## Search for a shear modulus target among crystals of space group Imm2

Which of the 11 crystals of space group Imm2 has a shear modulus of 56.0 GPa, to within 4.0 GPa? Calculations with PET-MAD-S 1.6 in UPET answer this, taking one candidate at a time. Values of mean nearest-neighbour distance for the candidates, from earlier calculations:

```
candidate  mean nearest-neighbour distance (Å)
HfNbW2Mo2                                2.789
Ti2VCN2                                  2.090
Al5As3P2                                 2.405
GaIn2Sb3                                 2.716
In3As2P                                  2.586
Zn4CdTe4S                                2.548
BaZn2Si2                                 2.730
Al3GaInP5                                2.390
Ge2SnC3                                  2.007
Ga3As2N                                  2.135
Ba2SiGe3                                 2.737
```

For crystals of space group Imm2, earlier results indicate that the shear modulus is mostly lower where the mean nearest-neighbour distance is larger. The search uses this as a guide.

Calculation begins with Ti2VCN2, which gives 153.0 GPa. The result exceeds the target. The next candidate has a larger mean nearest-neighbour distance: BaZn2Si2 (2.730 Å), giving 35.8 GPa. From a straight line through the two latest results, the mean nearest-neighbour distance sought is about 2.620 Å, so In3As2P, whose mean nearest-neighbour distance of 2.586 Å is nearest among those remaining, is calculated next. It gives 25.7 GPa. The result for In3As2P runs counter to the expected trend and moves away from the target, which shows that more than the mean nearest-neighbour distance is involved. Further candidates are calculated. Since the value lies below the target, Al3GaInP5 is chosen for its smaller mean nearest-neighbour distance of 2.390 Å. It yields 43.9 GPa. The result falls short of the target. The next candidate has a smaller mean nearest-neighbour distance: Ga3As2N (2.135 Å), giving 53.4 GPa. This crystal is the one sought, and the search ends after five runs.